The search covers 9 films with (100) faces that contain oxygen. The goal is an ionisation energy within 0.200 eV of 3.486 eV, computed with HSEsol in VASP for one candidate after another. The calculations start from structures that had already been relaxed with PBE.

The table lists the band gap of each candidate, taken from earlier calculations.

| candidate | crystal structure | film | band gap (eV) |
|---|---|---|---|
| CaHfTeO2(100) | I4mm | 7.6 Å | 1.797 |
| HfO2(100) | P4_2/nmc | 9.0 Å | 4.511 |
| CuBiSeO(100) | P4/nmm | 7.9 Å | 1.191 |
| HfTiO4(100) | Pmn2_1 | 3.9 Å | 5.884 |
| ZrGeO4(100) | I-4m2 | 7.7 Å | 4.280 |
| ZrO2(100) | P4_2/nmc | 9.1 Å | 4.331 |
| ZrTiO4(100) | I-4m2 | 3.9 Å | 5.185 |
| TiO2(100) | – | 9 Å, O at the surface | 3.926 |
| Al2O3(100) | C2/m | 17.4 Å | 5.950 |

Among films with (100) faces that contain oxygen, a larger band gap has mostly gone with a higher ionisation energy in earlier results, and the search uses this. The first candidate is HfO2(100), with an ionisation energy of 6.129 eV. This is too high, so the next candidate has a smaller band gap: CaHfTeO2(100), at 1.797 eV. It gives 3.477 eV. This crystal is the one that was looked for, so the search ends after two runs.